## The effective electron mass across crystals that contain aluminium and the crystal closest to a target

Out of 12 crystals that contain aluminium, we want the one with an effective electron mass of 0.323 mₑ, within 0.070 mₑ. Candidates are calculated in turn with r2SCAN, using VASP.

Here is the band gap of each candidate, as found in earlier calculations.

```
candidate           band gap (eV)
Al2InSbAs2 (I-4m2)          1.104
AlGa3InSb4As (Cm)           0.528
AlBN2 (Cm)                  2.778
LaSc2AlO6 (Pmn2_1)          4.138
Al4As2PN (I-4)              1.293
Al4As3P (Amm2)              1.643
ScAl2In2N5 (I-4m2)          1.514
AlGa2Cu3O6 (C2/m)           1.627
NbAlSiGeO8 (I-4m2)          3.786
Al3SbAsP (P3m1)             0.792
LaScAl2O6 (R32)             4.185
YAlIn2N4 (P1)               1.364
```

In earlier results for crystals that contain aluminium, the effective electron mass was mostly larger where the band gap was larger. This tells us which candidate to try next. We start with Al2InSbAs2: 0.112 mₑ. Below the target, so a larger band gap is next: YAlIn2N4 with 1.364 eV. Result: 0.186 mₑ. Drawing a line through the last two points, the target sits near a band gap of 1.845 eV. Al4As3P comes closest with 1.643 eV and gives 0.305 mₑ. The search stops with this crystal, since it is the one we were looking for.